At what biaxial strain in its plane does the electron affinity of Bi2BrClO2 (single layer) equal 4.390 eV to within 0.030 eV? This is determined by r2SCAN calculations in VASP. Runs can be performed at -2, -1, 0, +1 and +2 %, and at no other setting.

Starting at 0 %, the result is 4.671 eV. Result above target, direction unknown. Second run at -2 %: 4.376 eV. The result lies within the tolerance, so the search ends here.